Goal: among 14 crystals of three elements, find one whose minimum direct gap is 2.56 eV within 0.20 eV. Calculations use HISS in the unnamed code, one crystal at a time. Earlier calculations give the volume per atom of each candidate. They are listed below.

| candidate | volume per atom (Å³) |
|---|---|
| LaGaO3 (R-3c) | 11.6 |
| LiNbO2 (P6_3/mmc) | 9.4 |
| In3BN4 (P-43m) | 12.1 |
| YCuTe2 (I-42d) | 33.7 |
| Sn2Pb3Se5 (R-3m) | 28.3 |
| AgInTe2 (I-42d) | 33.7 |
| IrGeP (Pmn2_1) | 15.5 |
| Al3InSb4 (Pmm2) | 30.2 |
| GaAgO2 (R-3m) | 11.8 |
| MgHg4Se5 (I-4m2) | 28.3 |
| GaIn3N4 (P-43m) | 14.0 |
| LiLaO2 (P6_3/mmc) | 17.7 |
| Al3InAs4 (Pmm2) | 23.8 |
| CaCuAs (P6_3/mmc) | 20.0 |

For crystals of three elements, those with a larger volume per atom mostly have a smaller minimum direct gap. We use this to choose the next candidate. For GaIn3N4, the first candidate, the minimum direct gap is 1.78 eV. Below target. LiNbO2 has a smaller volume per atom, 9.4 Å³, and gives 2.75 eV. That matches 2.56 eV. The search ends after two runs.